For MgZnO2 (P-4m2), I searched for the biaxial strain in the (110) plane that gives a mean nearest-neighbour distance of 1.983 Å, within 0.001 Å. The runs used PBE in GPAW. Any run would have to use one of -2.4, -1.6, -0.8 and 0 %.

At -1.6 %, the first result is 1.986 Å. Right now the value is too high. Since stretching a crystal usually moves its atoms apart, I moved to -2.4 %. The value there is 1.983 Å. This one is within the tolerance. The search is finished.